Which pressure gives BPO4 (I-4) the lattice parameter c I want

At which pressure does the lattice parameter c of BPO4 (I-4) reach 6.6603 Å, within 0.0010 Å? I answered this with PBEsol calculations in VASP 6.6.1. Runs are possible at 0, 1.5, 3 and 4.5 GPa and at no other settings.

At 0 GPa the result is 6.6738 Å. The result so far is too high. Since pressure usually shortens the lattice parameters, I moved to 1.5 GPa, which gives 6.6608 Å. That is within the tolerance, so the search ends here.